The biaxial strain in the (0001) plane is sought at which MoS2 (P6_3/mmc) has a volume per atom of 16.729 Å³ within 0.040 Å³. Each run is an LDA calculation in SIESTA. The accessible settings are limited to -1, 0, +1 and +2 %.

A first run at 0 % yields 16.951 Å³. With the value too high and given that stretching a crystal usually gives it more volume, the next run uses −1 %. It gives 16.703 Å³. The result is within the tolerance, so the search stops here, after two runs.